At what biaxial strain in the (001) plane does the density of Ti2C (Fd-3m) reach 4.513 g/cm³ within 0.009 g/cm³? Runs with PBE in VASP 6.6.1 settle this. Calculations are available only at -1.5, 0, +1.5 and +3 %, so the answer must be chosen from these settings.

At +3 %, the starting point, the result is 4.329 g/cm³.

The value so far is too low. Since stretching a crystal usually lowers its density, the next run uses 0 %, which gives 4.444 g/cm³.

From a linear estimate based on the last two runs, the target should lie near -1.8 %. The run at -1.5 %, the nearest available setting, gives 4.508 g/cm³.

The result is within the tolerance, which ends the search after three runs.